This search determines the pressure that brings the lattice parameter b of Ga2BP3 (Imm2) to 10.560 Å, within 0.020 Å. Calculations use PBEsol and are performed in VASP. Runs are available only at the following settings: 0, 5, 10 and 20 GPa.

Starting at 0 GPa, the result is 10.850 Å. The current result is too high. It is known that pressure usually shortens the lattice parameters. Accordingly, 10 GPa is chosen next. Result: 10.573 Å. At 10 GPa, with 10.573 Å, the condition is fulfilled, and the search ends after two runs.